For Bi2Sb4Te9 (P-3m1), the biaxial strain in the (0001) plane is sought at which the density equals 6.991 g/cm³ to within 0.020 g/cm³. The runs use r2SCAN+D3(BJ) in VASP. Calculations can be done at -4.5, -3, -1.5 and 0 % and at no other setting.

The first value, obtained at 0 %, is 6.797 g/cm³.

It is known that stretching a crystal usually lowers its density. With the current value too low, the search continues at -3 %, which yields 6.991 g/cm³.

With this value the target of 6.991 g/cm³ is met, and no further run is needed.